To find the biaxial strain in the (010) plane at which YScAl2N4 (P2/m) attains a volume per atom of 10.32 Å³, within 0.03 Å³, we performed a series of PBEsol calculations with Quantum ESPRESSO 7.5. Since runs are possible only at -4.5, -3, -1.5 and 0 %, the answer is restricted to these values.

We began at 0 %, where the calculation yields 10.54 Å³.
It is known that stretching a crystal usually gives it more volume. As the current result was too high, this pointed to -3 % as the next setting, and the run there gave 10.11 Å³.
A straight line through the last two results reaches the target at about -1.5 %. The nearest available setting is -1.5 %, which gives 10.32 Å³.
This value lies within the tolerance, so the search was complete after three runs.

The runs described above are summarized in the following table in the sequence in which they were made.

```
strain (%)  volume per atom (Å³)
0                          10.54
-3                         10.11
-1.5                       10.32
```